To find the share of Mo replaced by W at which AlMo4S8 (F-43m) had a Debye temperature of 267 K, within 1 K, a series of SevenNet-l3i5 calculations was run in SevenNet 0.13.0. Runs were possible at 25, 50, 75 and 100 % and at no intermediate or further settings.

At 100 %, the first run gave 270 K.

At the outermost setting the value was too high. This left the settings on one side only, and of these 75 % was taken next. It gave 265 K. No setting met the tolerance. The neighbouring settings 75 % and 100 % bracketed the target of 267 K, and the nearer result came from 75 %, at 265 K. Linear interpolation between them placed the target at about 85 %.